This study searches among 8 crystals of space group Amm2 that contain beryllium for one with a volume per atom of 12.446 Å³, to within 0.200 Å³, calculating candidates one by one with MACE-MPA-0 in MACE 0.3.16.

The mean atomic mass of each candidate is known beforehand and appears in the table below.

```
candidate  mean atomic mass (u)
Zn3BeTe4                     89
MgBe3O4                      14
ZnBe3O4                      20
BeSiCO                       16
Be3HgO4                      36
Be3CoO4                      19
Be3CdO4                      25
Be3CuO4                      19
```

Among crystals of space group Amm2 that contain beryllium, a higher mean atomic mass has mostly gone together with a larger volume per atom in earlier results, and the search uses this as a guide.

Starting with Be3CoO4, we obtain 8.486 Å³. The value is below the target. The next candidate therefore has a higher mean atomic mass: Be3HgO4, at 36 u, gives 10.165 Å³. To raise the value toward the target, we move to a higher mean atomic mass with Zn3BeTe4, whose mean atomic mass is 89 u. Its result is 28.004 Å³. After three runs, the search ends without a match. The results so far, taken together with the rule that guided the search, indicate that the wanted crystal should have a mean atomic mass between 36 u and 89 u. None of the untried candidates falls in that range, however. The closest result was that of Be3HgO4, at 10.165 Å³.